# Pressure as a means to set the mean nearest-neighbour distance of ZrSe2 (CdI2 type)

Using GPAW 26.7.0 with PBE+D3(BJ), we search for the pressure that brings the mean nearest-neighbour distance of ZrSe2 (CdI2 type) to 2.6781 Å within 0.0008 Å. The accessible settings are restricted to 0, 0.5, 1 and 2 GPa.

The run at 2 GPa returns 2.6667 Å. Because pressure usually brings the atoms closer together, a value that is too low points to 1 GPa. It gives 2.6741 Å. A linear estimate from the last two runs points to about 0.46 GPa. We run the nearest setting, 0.5 GPa, and obtain 2.6778 Å. This meets the target of 2.6781 Å within tolerance, ending the search after three runs.